Among 11 crystals of space group P3m1, a crystal with a minimum optical phonon frequency of 24.2 cm⁻¹, within 3.0 cm⁻¹, is sought. Candidates are calculated one after the other with PBEsol in the unnamed code.

Each candidate is listed below with its mean atomic mass, which was known beforehand.

```
candidate   mean atomic mass (u)
Al5GaAs6                   54.51
Mg4TeSe2S                  51.85
Si5Sn                      43.19
NbAlC2                     35.98
Ga6Sb2AsP3                 69.14
AlB2SbP2                   38.72
EuAl2GaAs                  70.11
Sc2GaN3                    33.61
Zn4SeS3                    54.58
AlAuTe2                   119.79
CuPdSnSb                  102.61
```

For crystals of space group P3m1, it is known from earlier results that a higher mean atomic mass mostly goes with a lower minimum optical phonon frequency. Candidates are chosen with this in mind.

1. A first calculation was made for Si5Sn, giving 64.7 cm⁻¹.
2. That is too high, so the next candidate should have a higher mean atomic mass: EuAl2GaAs, with a mean atomic mass of 70.11 u. It gives 84.3 cm⁻¹.
3. The result for EuAl2GaAs moved away from the target, against the rule of thumb, so the mean atomic mass is evidently not all that counts. The search was continued. Since the result was too high, CuPdSnSb was chosen next for its higher mean atomic mass of 102.61 u. A value of 107.9 cm⁻¹ was obtained.
4. With CuPdSnSb, the result moved in the wrong direction, contrary to the rule of thumb. The mean atomic mass alone is evidently not decisive, and the search was carried on. Since the result was too high, AlAuTe2 was chosen next for its higher mean atomic mass of 119.79 u. A value of 23.8 cm⁻¹ was obtained.

The result matches the target, 24.2 cm⁻¹, and this crystal is accepted. The search is completed after four runs.